A sequence of runs with PET-OMat-S+D3(BJ) in UPET is carried out to identify the share of P replaced by Sb at which the bulk modulus of AlInAsP (P3m1) equals 67 GPa within 1 GPa. The settings considered here are restricted to 0, 33.3, 66.7 and 100 %.

An initial run is made at 66.7 % and results in 58 GPa. Since the value is too low and the direction of change is not yet known, a second calculation is carried out at 0 %, yielding 67 GPa. The result is therefore sufficiently close to the target of 67 GPa, and no further runs were needed.